### Screening of crystals of space group I4/mmm that contain sulfur by elastic constant C44

We search 9 crystals of space group I4/mmm that contain sulfur for an elastic constant C44 of 4.17 GPa, within 0.90 GPa, calculating one candidate at a time with PET-OMat-S in UPET.

The formation energy of each candidate, known from earlier calculations, is listed below.

| candidate | formation energy (eV/atom) |
|---|---|
| Zn5Te4S | -0.218 |
| Sn5Te4S | -0.293 |
| SnPb2SeS2 | -0.510 |
| Pb5Te4S | -0.413 |
| Ba2HfSe2S2 | -1.892 |
| BaCu2S2 | -0.925 |
| K6SeS2 | -1.080 |
| Li6SeS2 | -1.326 |
| Mg2CdSn2S5 | -0.775 |

Since earlier results for crystals of space group I4/mmm that contain sulfur mostly pair a higher formation energy with a lower elastic constant C44, the candidates are chosen accordingly.

The first candidate is Li6SeS2, with an elastic constant C44 of 29.43 GPa.

Being above the target, this calls for a higher formation energy. Zn5Te4S, at -0.218 eV/atom, gives 3.81 GPa.

This result lies within the tolerance, so this crystal is the one looked for.